Our aim is to tune the share of Sn replaced by Zr until the band gap of Si2GeSn3N8 (Pm) equals 2.17 eV within 0.04 eV, with every step computed using MS2 in VASP 6.6.1. Before these calculations, the crystal structures had been relaxed with a different method, namely PBE. The calculations, however, can only be carried out at 0, 33.3, 66.7 and 100 %, and at no other settings.

Starting at 66.7 %, we obtain 2.06 eV. This is too low, and a single run does not tell us which way to move, so a second run is made at 0 %. It gives 1.20 eV.

The last step went the wrong way, so the next run is at 100 %, on the other side. It gives 2.25 eV. No available setting reaches the target. The two neighbouring settings 66.7 % and 100 % bracket 2.17 eV, yet both results miss it by more than the tolerance. Of these, 100 % comes closest with 2.25 eV, and a linear interpolation places the target at about 86 %.